We want the density of states near the Fermi level of NbVO4 (Cmmm) to come to 0.653 states/eV per atom, give or take 0.006 states/eV per atom, by changing the strain along [100] under uniaxial stress. Each run is a calculation with PBEsol in Quantum ESPRESSO. Only the following settings are available for runs: -3, -2, -1 and 0 %.

We begin at -1 % and obtain 0.606 states/eV per atom.

We are below the target and do not yet know in which direction the value rises, so a second run is made at -2 %. It yields 0.651 states/eV per atom. Since this is within the tolerance, the search is finished after two runs.